### Which of the films that contain aluminium meets a target electron affinity?

This study searches 10 films that contain aluminium for an electron affinity of 3.80 eV within 0.03 eV. Each candidate is evaluated in turn with HSE06@PBE as implemented in GPAW 26.7.0. The crystal structures had previously been relaxed with r2SCAN. The band gap of each candidate, known from earlier calculations, is listed below.

| candidate | crystal structure | film | band gap (eV) |
|---|---|---|---|
| AlBPN(11-20) | P3m1 | 9.5 Å | 2.408 |
| AlInAsP(11-20) | P3m1 | 8.2 Å | 2.377 |
| AlGa2N3(100) | Cmc2_1 | 4.7 Å | 2.690 |
| AlInTl2Se4(100) | I-42m | 8.0 Å | 1.650 |
| Al2SbP(11-20) | P3m1 | 14.3 Å | 1.288 |
| AlGaSbAs(11-20) | P3m1 | 8.4 Å | 1.590 |
| Al2O3(001) | C2/m | 10.9 Å | 4.700 |
| Al2CO(11-20) | P-6m2 | 5.2 Å | 2.690 |
| AlGaInP3(010) | Cm | 7.9 Å | 2.112 |
| Al2AsP(110) | Pmn2_1 | 6.8 Å | 2.509 |

The choice of candidates is guided by the observation, from earlier results for films that contain aluminium, that a larger band gap tends to coincide with a smaller electron affinity.

1. The search starts with Al2O3(001), yielding 3.19 eV.
2. Since the result lies below the target, the next candidate should have a smaller band gap. The choice is AlGa2N3(100) (2.690 eV), giving 3.67 eV.
3. A linear estimate based on the two latest results gives a band gap of about 2.146 eV. The closest remaining crystal, AlGaInP3(010) (2.112 eV), yields 3.80 eV.

As this matches the target within the tolerance, the crystal sought has been found and the search terminates.